**Finding the biaxial strain in the (100) plane that gives Ni3PdSi3Ge (Pm) a target volume per atom**

The task was to determine at which biaxial strain in the (100) plane Ni3PdSi3Ge (Pm) has a volume per atom of 13.014 Å³ to within 0.020 Å³. I answered it with PBEsol runs in SIESTA. Calculations can be carried out at -1, 0, +1 and +2 % and at no other setting.

I started at 0 % and obtained 12.895 Å³.

So far the result is too low. It is known that stretching a crystal usually gives it more volume. On that basis I continued with +2 %, which gave 13.164 Å³.

A straight line through the last two runs reaches the target at about +0.9 %. The nearest available setting is +1 %, which gave 13.028 Å³.

The result lies within the tolerance of the target, so no further runs are needed.

The following table gives each run I performed, in the order in which it was done.

| strain (%) | volume per atom (Å³) |
|---|---|
| 0 | 12.895 |
| 2 | 13.164 |
| 1 | 13.028 |